**Screening crystals that contain aluminium for a given density**

Which of 8 crystals that contain aluminium has a density of 4.7 g/cm³, within 0.1 g/cm³? The density is calculated with PBEsol in VASP, one candidate at a time.

Below, the candidates are listed with their known mean atomic masses.

```
candidate,structure,mean atomic mass (u)
Al2O3,Pnnm,20.39
Al3GaO6,Cm,24.67
ScAl2As3,Immm,53.95
ScAlH6,P1,9.75
AlPt,CsCl type,111.03
TiAl3,Cu3Au type,32.20
Sc3Al,P4/mmm,40.46
Sc3AlN4,P-43m,27.23
```

The choice is guided by a trend seen earlier for crystals that contain aluminium. Those with a higher mean atomic mass mostly show a higher density.

We start with AlPt. Its density comes out as 12.9 g/cm³. That is above the target, so the next candidate has a lower mean atomic mass: TiAl3, at 32.20 u. It gives 3.5 g/cm³. The linear estimate from the last two results is a mean atomic mass of about 42.26 u. The closest remaining candidate is Sc3Al (40.46 u). It gives 3.2 g/cm³. The calculation for Sc3Al moved away from the target. The mean atomic mass does not decide everything, and the search continues from here. Since the value lies below the target, we take ScAl2As3, whose mean atomic mass is higher at 53.95 u. Its result is 4.7 g/cm³. The result is within the tolerance. This is the crystal we were searching for.